Which of these 11 crystals that contain aluminium has a mean nearest-neighbour distance of 2.5592 Å, within 0.0300 Å? We calculate the mean nearest-neighbour distance for one candidate at a time, using HSE06 in the unnamed code. The mean atomic mass is already known for every candidate. Here it is:

\begin{tabular}{lrr}
\hline
candidate & structure & mean atomic mass (u) \\
\hline
TiNbAl12W2 & Pmmm & 52.01 \\
ScAlIn2O6 & C2/m & 39.76 \\
AlAs & Cmcm & 50.95 \\
GaAlAs2 & P3m1 & 61.64 \\
GaAlP2 & P3m1 & 39.66 \\
Al3AsN2 & I-4m2 & 30.65 \\
GaAlSb2 & P3m1 & 85.06 \\
AlBAs2 & P3m1 & 46.91 \\
CaZrAl2O6 & R32 & 28.13 \\
AlSb & Cmcm & 74.37 \\
Al2SbAs & P4/mmm & 62.66 \\
\hline
\end{tabular}

Earlier results for crystals that contain aluminium show that those with a higher mean atomic mass mostly have a larger mean nearest-neighbour distance. We use this to guide our choice.

First we calculate ScAlIn2O6 and get a mean nearest-neighbour distance of 1.9576 Å. That is too low, so next we try a crystal with a higher mean atomic mass: AlSb, whose mean atomic mass is 74.37 u. It gives 2.7750 Å. A straight line through the last two results puts the target at a mean atomic mass of about 65.23 u. Of the crystals left, Al2SbAs comes nearest, with 62.66 u, and it gives 2.7471 Å. The value is above the target. We move to a lower mean atomic mass and pick AlAs, with 50.95 u, which gives 2.6216 Å. A linear estimate based on the last two results points to a mean atomic mass of about 45.13 u. We pick AlBAs2, whose mean atomic mass of 46.91 u is nearest among the remaining crystals, and get 2.2086 Å. This search ends without finding the crystal we wanted. According to the results so far and the rule we used to choose candidates, its mean atomic mass should lie between 46.91 u and 50.95 u. None of the untried candidates has a mean atomic mass in that range. Over all five runs, the closest result was the one for AlAs, at 2.6216 Å.